## Searching films with (001) faces for a target ionisation energy

This memo tracks a search through 11 films with (001) faces for an ionisation energy of 7.29 eV, within 0.20 eV. Each candidate is run separately with SCAN in VASP. We did not relax the structures in this step. That had already been done with PBEsol. From earlier calculations, the candidates have the following values of band gap:

| candidate | crystal structure | film | band gap (eV) |
|---|---|---|---|
| InI(001) | Cmcm | 14.1 Å | 1.855 |
| SnO2(001) | rutile | 8.0 Å | 0.991 |
| YN(001) | – | 15 Å, Y at the surface | 0.520 |
| TaAlSeO3(001) | – | 10 Å, Se at the surface | 1.429 |
| Al2O3(001) | C2/m | 10.9 Å | 3.416 |
| TaAlO4(001) | – | 10 Å, O at the surface | 3.408 |
| LaY2N3(001) | – | 15 Å, La at the surface | 0.527 |
| PbSe(001) | rock salt | 9.2 Å | 0.888 |
| MnWO4(001) | P2/c | 10.0 Å | 1.460 |
| YNbO4(001) | P2/c | 5.3 Å | 4.580 |
| NaF(001) | rock salt | 13.9 Å | 6.589 |

Within films with (001) faces, the ionisation energy is mostly higher when the band gap is larger, based on earlier results. We lean on that here.

1. For the first candidate, MnWO4(001), the ionisation energy is 5.75 eV.
2. Since the value is too low, we try TaAlO4(001), which has a larger band gap of 3.408 eV. Result: 7.13 eV.

The search is done, since this crystal is the match. Total: two runs.